### Searching point defects in crystals that contain nitrogen for a chosen maximum gap near the Fermi level

The goal was to find, among 11 point defects in crystals that contain nitrogen, a crystal with a maximum gap near the Fermi level of 3.29 eV, give or take 0.08 eV. Candidates were calculated one by one with PBE in VASP.

Previous calculations supplied the starting point, namely the distance to the site's neighbours of each candidate, listed here.

```
candidate,crystal structure,defect,mean distance to neighbours (Å)
ScAlN2,R-3m,7.14% Si,2.463
Al2GaN3,Pmmm,"Sc-doped, cell of 48 atoms",2.173
BN,–,"11.1% C, sheet",1.515
Ga5InN6,R3,"S-doped, cell of 24 atoms",2.393
GaN,wurtzite,"S-doped, cell of 36 atoms",2.301
InAlN2,Cm,"C-doped, cell of 32 atoms",2.095
YAl4GaN6,Cm,"Si-doped, cell of 24 atoms",1.834
Ta3NbN4O4,Cm,8.33% C,2.001
Al3GaIn2N6,P31m,"Zn-doped, cell of 36 atoms",2.045
Al4GaN5,R3m,5% O,1.980
AlB3N4,Cm,6.25% Si,1.915
```

For point defects in crystals that contain nitrogen, earlier results suggested that a larger distance to the site's neighbours usually meant a smaller maximum gap near the Fermi level, so the search followed that lead.

The calculation for ScAlN2 with 7.14% Si, the first candidate, gave 0.33 eV.

That was too low, so the next candidate had a smaller distance to the site's neighbours: BN with 11.1% C, with 1.515 Å. It gave 3.33 eV.

This was the crystal in question, since its value lay within the tolerance of the target.